# Reaching a target density in HfO2 (P2_1/c) by adjusting the share of Hf replaced by W

We seek the share of Hf replaced by W at which HfO2 (P2_1/c) has a density of 10.6 g/cm³, to within 0.1 g/cm³. The answer comes from PBE calculations run in the unnamed code. Runs can be carried out at 0, 25, 50, 75 and 100 %, and at no other setting.

At 0 %, the first calculation gives 9.9 g/cm³. The opening run, at an outermost setting, returned a value below the target. All remaining candidates lie on one side of it. The search continues with 25 %, which gives 10.2 g/cm³. A linear estimate from the last two results points to about 58 %. The closest setting that can be used is 50 %. It yields 10.6 g/cm³. This meets the target of 10.6 g/cm³ within the tolerance. Three runs were needed in total.